I look for the biaxial strain in the (110) plane at which the volume per atom of GaN (zinc blende) comes to 12.34 Å³, within 0.03 Å³, using rev-vdW-DF2 in CP2K 2026.2. My calculations cover 0, +1, +2 and +3 % and nothing else.

My first run is at +1 % and yields 11.98 Å³. So far the result is too low, and stretching a crystal usually gives it more volume. I therefore tried +3 % next and got 12.34 Å³. With this, the search is done. The result is within the tolerance, and it took two runs.